Screening crystals that contain titanium for a chosen elastic constant C33

The target is an elastic constant C33 of 187 GPa, within 20 GPa. The candidates are 13 crystals that contain titanium. Each run uses PBEsol in the unnamed plane-wave code on one candidate.

The formation energy of each candidate is known from earlier calculations. The table lists these values.

| candidate | formation energy (eV/atom) |
|---|---|
| TiNi6Si4 (P-6m2) | -0.672 |
| Ti2IrSi2 (P4/mbm) | -0.965 |
| ZrHf2TiN4 (I-4m2) | -1.873 |
| CsTi2PC (P4mm) | -0.439 |
| Ti2Al2Cu2PtIr (P-4m2) | -0.690 |
| Ti2GaPt2Sb (I-42d) | -0.846 |
| Ti2NiMo (P4/mmm) | -0.287 |
| TiNbN2 (R3m) | -1.206 |
| Ti7TaC4 (R3m) | -0.707 |
| BaSr2Ti3O9 (P-3m1) | -3.242 |
| Ti3Ta3Al2 (R32) | -0.175 |
| HfTiWC3 (P3m1) | -0.655 |
| TiCrSb2 (P-3m1) | -0.191 |

The choice of candidates is guided by earlier results. For crystals that contain titanium, those with a higher formation energy mostly have a lower elastic constant C33.

The search starts with Ti7TaC4. The result is 311 GPa.

Too high a value calls for a higher formation energy. The next candidate is Ti3Ta3Al2, at -0.175 eV/atom. The result is 197 GPa.

This is within the tolerance. This crystal is the one sought.